The question is simple to state: what biaxial strain in the (0001) plane gives ScAl2InO6 (R3) a density of 5.156 g/cm³, to within 0.010 g/cm³? Calculations with PET-OMAD-S in UPET 0.3.1 provide the answer. I can only run the calculation at the following settings: -3, -2, -1 and 0 %.

My first run is at -3 %. The result is 5.346 g/cm³. My result is too high at this point. Since stretching a crystal usually lowers its density, the next setting should be -1 %. It gives 5.217 g/cm³. A linear estimate based on the last two runs gives about -0.1 %. Since 0 % is the nearest setting available, I run it and find 5.156 g/cm³. This is within the tolerance, so the search ends here.